## Looking through crystals of space group R-3 for a target value of elastic constant C11

Target: an elastic constant C11 of 187.50 GPa, within 10.00 GPa, for one of 14 crystals of space group R-3. Calculations are done one at a time with PET-OMat-S in UPET.

Each candidate already has a calculated volume per atom. These are:

| candidate | volume per atom (Å³) |
|---|---|
| K6InAuS4 | 35.1 |
| Sc2AlFeO6 | 10.7 |
| Ti3CN | 11.6 |
| Al10CoW | 15.1 |
| MgTiSe3 | 22.6 |
| FeAgC2O6 | 11.3 |
| Ba2TaBiS6 | 26.7 |
| FeNiC2O6 | 9.8 |
| La2CrAlO6 | 11.7 |
| ZnGeO3 | 10.3 |
| HfNiO3 | 11.5 |
| NiCu5Sn6 | 19.0 |
| MgCdC2S6 | 19.8 |
| KAlC2O6 | 11.9 |

Among crystals of space group R-3, a larger volume per atom mostly goes with a lower elastic constant C11, according to earlier results. The choice follows this.

1. The first calculation, for K6InAuS4, gives 21.81 GPa.
2. The result lies below the target. The next candidate therefore has a smaller volume per atom: MgTiSe3, at 22.6 Å³, which gives 94.29 GPa.
3. The result is below target. Next comes Al10CoW, whose volume per atom is smaller at 15.1 Å³, and it gives 186.76 GPa.

Match found. The search ends with this crystal.